Ni2SiO4 (spinel): mean nearest-neighbour distance against biaxial strain in the (111) plane

Problem: find the biaxial strain in the (111) plane at which the mean nearest-neighbour distance of Ni2SiO4 (spinel) reaches 1.781 Å within 0.002 Å. The mean nearest-neighbour distance is calculated with MACE-MPA-0 in MACE 0.3.16. Only the settings -2.4, -1.2, 0, +1.2 and +2.4 % can be computed.

A first calculation at 0 % returns 1.792 Å. The current result is too high, and stretching a crystal usually moves its atoms apart. The search therefore moves to -2.4 %. Result: 1.776 Å. A straight line through the last two runs reaches the target at about -1.7 %. The nearest available setting is -1.2 %, which gives 1.784 Å. Between the neighbouring settings -2.4 % and -1.2 % the result passes 1.781 Å, yet both results lie outside the tolerance. The best available setting is -1.2 %, giving 1.784 Å. A linear estimate puts the target at roughly -1.7 %.